Setting the transverse speed of sound of Be (hcp) by varying the pressure

We search for the pressure at which the transverse speed of sound of Be (hcp) equals 9.31 km/s within 0.01 km/s, using PBEsol in Quantum ESPRESSO 7.5. Runs can only be done at 0, 1.5, 3, 4.5 and 6 GPa. Nothing in between is available.

Starting at 0 GPa, the calculation returns 9.14 km/s. Run 1 was at an end of the available range. The value was too low. The search continues on the one remaining side. Setting 3 GPa gives 9.23 km/s. Joining the last two results by a straight line gives about 5.7 GPa for the target. At 6 GPa, the nearest setting, the result is 9.31 km/s. That is close enough to the target of 9.31 km/s, so the search stops here after three runs.

Below, the runs discussed above are listed in the sequence in which they were performed.

```json
[
  {"pressure (GPa)": 0, "transverse speed of sound (km/s)": 9.14},
  {"pressure (GPa)": 3, "transverse speed of sound (km/s)": 9.23},
  {"pressure (GPa)": 6, "transverse speed of sound (km/s)": 9.31}
]
```